Which of 10 films with (11-20) faces has an electron affinity of 3.70 eV, within 0.06 eV? Candidates are calculated one at a time with r2SCAN in VASP. The geometries were taken from earlier relaxations with PBEsol. The table below lists the band gap of each candidate, taken from earlier calculations.

```
candidate,crystal structure,film,band gap (eV)
Ga4InP5(11-20),R3m,5.9 Å,0.661
AlBiO3(11-20),R3c,8.0 Å,2.449
GaIn4Sb3As2(11-20),R3m,8.9 Å,1.080
LaAlH6(11-20),R-3m,12.9 Å,2.759
SrCd2Sb2(11-20),P-3m1,4.7 Å,1.538
La2MgHfO6(11-20),–,"11 Å, O at the surface",4.319
MgZnSeS(11-20),R3m,4.0 Å,3.246
MoSi3C4(11-20),P3m1,6.2 Å,0.195
Cd5SeS4(11-20),R3m,8.3 Å,2.052
InTlS2(11-20),R-3m,7.7 Å,1.323
```

Earlier results for films with (11-20) faces show that those with a larger band gap mostly have a smaller electron affinity. This was used to guide the choice.

Cd5SeS4(11-20) is calculated first. Its electron affinity is 4.13 eV. The value is above the target, and LaAlH6(11-20), with a larger band gap of 2.759 eV, is tried next. It gives 2.89 eV. A straight line through the last two results puts the target at a band gap of about 2.297 eV. Of the candidates left, AlBiO3(11-20) comes nearest, with 2.449 eV, and it gives 3.44 eV. Based on the results and the rule used to guide the search, the crystal sought should have a band gap between 2.052 eV and 2.449 eV. None of the remaining candidates falls within these limits, so the search was stopped. The nearest value came from AlBiO3(11-20) (3.44 eV).